## Volume per atom as a selection criterion for crystals that contain antimony

The aim is to identify which of 8 crystals that contain antimony has a volume per atom of 29.144 Å³, within 0.400 Å³. The volume per atom is calculated for one candidate at a time, using PBEsol in VASP 6.6.1.

The mean atomic mass is already known for each candidate and is listed in the following table.

| candidate | structure | mean atomic mass (u) |
|---|---|---|
| Ga3InSb4 | Pm-3m | 101.4 |
| La2CuPdSb4 | P-4m2 | 116.9 |
| Ga4SbAs2P | Pc | 72.7 |
| Al2GaSbP2 | Imm2 | 51.2 |
| TaBi2SbO10 | P4mm | 62.9 |
| BaSbBr | Fdd2 | 113.0 |
| NbSbAs2I2 | Imm2 | 103.1 |
| TaVSb2O10 | Cm | 45.4 |

In earlier results for crystals that contain antimony, those with a higher mean atomic mass have mostly shown a larger volume per atom. The search makes use of this relation when selecting candidates.

For BaSbBr, the first crystal considered, the calculation gives 37.684 Å³.

The target has been exceeded, which calls for a lower mean atomic mass. The next candidate is Ga4SbAs2P, with 72.7 u, and the result is 23.308 Å³.

The value lies below the target. The search therefore moves to Ga3InSb4, whose mean atomic mass of 101.4 u is higher, and obtains 24.319 Å³.

Being below the target, this result points to a crystal with a higher mean atomic mass. NbSbAs2I2, whose mean atomic mass is 103.1 u, gives 30.032 Å³.

The search ends without a match. Based on the results so far and the rule that guided the search, the wanted crystal should have a mean atomic mass between 101.4 u and 103.1 u, but none of the remaining candidates falls in that interval. After four runs, the closest result was that of NbSbAs2I2, at 30.032 Å³.